**Finding the strain along [001] under uniaxial stress at which GaCo (CsCl type) reaches a target density of states near the Fermi level**

For GaCo (CsCl type), we look for the strain along [001] under uniaxial stress that gives a density of states near the Fermi level of 0.280 states/eV per atom within 0.004 states/eV per atom. Each run is a calculation with HSE06 in the unnamed code. The calculations use structures that had previously been relaxed with r2SCAN. Calculations can be carried out only at the following settings: 0, +1.2, +2.4 and +3.6 %.

We begin at 0 % and obtain 0.272 states/eV per atom. An extreme setting was tried first. Its result falls short of the target, which leaves settings on one side only. Next: +2.4 %, with 0.319 states/eV per atom. The runs at 0 % and +2.4 % fall on either side of the target, so we continue at +1.2 % and obtain 0.283 states/eV per atom. This agrees with the target of 0.280 states/eV per atom within the tolerance, which concludes the search after three runs. An interpolation between the runs places the exact value of 0.280 states/eV per atom at about +0.87 %.